The question here is at which strain along [001] under uniaxial stress the transverse strain of MgScNO (P4/mmm) reaches -0.32 %, within 0.06 %. We answer it with SCAN calculations in VASP. Only the following settings are available for runs: -2.4, -1.2, +1.2 and +2.4 %.

We start at -2.4 % and get 0.60 %. The result so far is too high. Since a crystal that is stretched in one direction usually shrinks across it, the next run moves to +1.2 %, which gives -0.28 %. This meets the target within the tolerance. The search took two runs in total.